For TaC (rock salt), the share of Ta replaced by V is varied until the density of states near the Fermi level is 0.503 states/eV per atom within 0.006 states/eV per atom. Each run is an r2SCAN+rVV10 calculation in VASP. Geometries come from an earlier relaxation with r2SCAN. We can run at 0, 25, 50, 75 and 100 %, nothing in between.

At 100 % the result is 0.541 states/eV per atom. 50 % comes next, because the first run, made at an extreme setting, gave too high a value and left settings on one side only. Result: 0.490 states/eV per atom. Target bracketed by 50 % and 100 %. Next run at 75 %, between them: 0.521 states/eV per atom. Neither 50 % nor 75 % is within the tolerance, although 0.503 states/eV per atom falls between their results and no available setting lies between them. Best: 50 %, 0.490 states/eV per atom. Interpolating linearly gives about 60 %.